# Dependence of the mean nearest-neighbour distance of AlGa7Sb2P6 (Pm) on biaxial strain in the (001) plane

Calculations with MACE-MPA-0 in MACE 0.3.16 serve to find the biaxial strain in the (001) plane that brings the mean nearest-neighbour distance of AlGa7Sb2P6 (Pm) to 2.392 Å, to within 0.001 Å. Calculations are available only at -3, -2, -1 and 0 %, so the answer must be chosen from these settings.

The search begins at -2 % with a value of 2.401 Å.
It is known that stretching a crystal usually moves its atoms apart. The present value is too high, so the search moves to -3 % and obtains 2.392 Å.
This meets the target of 2.392 Å within the tolerance, and no further runs are needed.